## Finding the pressure that gives VO2 (P4_2/mnm) the wanted mean nearest-neighbour distance

The target is a mean nearest-neighbour distance of 1.8786 Å for VO2 (P4_2/mnm), within 0.0008 Å, and the setting to be found is the pressure. All runs use LDA in VASP. Only the settings 0, 2.5, 5 and 10 GPa can be used for the calculations.

A first run at 0 GPa gives 1.8839 Å. With the result too high, the choice of the next setting follows from the fact that pressure usually brings the atoms closer together. Running 2.5 GPa gives 1.8800 Å. The value approached the target without reaching it, so the next run moves on to 5 GPa. It gives 1.8761 Å. Between 2.5 GPa and 5 GPa, two adjacent settings, the result passes through 1.8786 Å, yet neither setting lands within the tolerance. The closest result is 1.8800 Å, from 2.5 GPa. A linear estimate places 1.8786 Å at roughly 3.4 GPa.

The following table gives each run in turn, in the same order as the calculations were done.

| pressure (GPa) | mean nearest-neighbour distance (Å) |
|---|---|
| 0 | 1.8839 |
| 2.5 | 1.8800 |
| 5 | 1.8761 |